**Screening crystals that contain lanthanum for a target formation energy**

We have 10 crystals that contain lanthanum. We want one with a formation energy of -2.283 eV/atom, give or take 0.100 eV/atom. Each candidate is calculated in turn, using PBE in Quantum ESPRESSO. To guide the choice, we use the mean atomic mass. It is known for all candidates, as listed below.

\begin{tabular}{lrr}
\hline
candidate & structure & mean atomic mass (u) \\
\hline
LaNiAg & P-62m & 101.8 \\
LaAl3Au & I4mm & 83.4 \\
LaMgTl & P-62m & 122.5 \\
LaMgHg2 & Heusler & 141.1 \\
LaLuAl2O6 & I-42m & 46.4 \\
La3YZr4O14 & R-3m & 49.8 \\
La2CuO4 & I4/mmm & 57.9 \\
LaScBi2O6 & R3 & 69.8 \\
LaIrSi3 & I4mm & 83.1 \\
La2BeSnO6 & R-3 & 50.2 \\
\hline
\end{tabular}

Among crystals that contain lanthanum, a higher mean atomic mass mostly goes with a higher formation energy. This guides our choice.

The first candidate is LaMgHg2. Its formation energy comes out at -0.498 eV/atom. Above the target, so the next candidate should have a lower mean atomic mass. LaNiAg, at 101.8 u, gives -0.279 eV/atom. The value for LaNiAg went the wrong way. A rule of thumb is only a tendency. Clearly the mean atomic mass is not the whole story. We keep searching. Since the value exceeds the target, the next candidate should have a lower mean atomic mass. This is La2BeSnO6, at 50.2 u, which yields -2.593 eV/atom. A linear estimate gives a mean atomic mass of about 57.1 u. We choose La2CuO4, whose mean atomic mass of 57.9 u is the closest remaining. The calculation gives -2.620 eV/atom. Against expectation, La2CuO4 moved us away from the target. The mean atomic mass does not settle everything. We continue the search. With the result below the target, the search moved to LaScBi2O6, whose mean atomic mass is higher at 69.8 u, and obtained -2.283 eV/atom. That is our crystal. In total we made five runs.